This entry searches 14 crystals of space group P3m1 that contain nitrogen for an effective hole mass of 0.18 mₑ. A deviation of 0.03 mₑ is accepted. Each candidate is calculated in turn with PBE in VASP 6.6.1.

The following table shows the band gap for each candidate. The values come from earlier calculations.

| candidate | band gap (eV) |
|---|---|
| YAlGa4N6 | 1.77 |
| AlGa5In2N8 | 0.53 |
| Y3Al2BN6 | 1.66 |
| Al2B2PN3 | 0.96 |
| AlGa2In3N6 | 0.30 |
| YAl2InN4 | 1.40 |
| YGaBN3 | 1.30 |
| B2PN | 0.44 |
| Sc3In3B2N8 | 0.40 |
| MgGeAsN | 0.91 |
| ScAl4BN6 | 2.65 |
| Al4GaBN6 | 3.42 |
| Ga2InB3N6 | 0.52 |
| AlBPN | 1.30 |

This search draws on earlier results for crystals of space group P3m1 that contain nitrogen. In those, the effective hole mass was mostly larger when the band gap was larger. The next candidate is chosen accordingly.

1. The first candidate is AlBPN. Its effective hole mass comes out as 0.40 mₑ.
2. The value is too high. The search moves to a smaller band gap. For Al2B2PN3, with 0.96 eV, the result is 0.39 mₑ.
3. This is above the target. The next candidate should have a smaller band gap. The choice is MgGeAsN (0.91 eV), which gives 0.18 mₑ.

This result meets the target of 0.18 mₑ. The search ends with this crystal.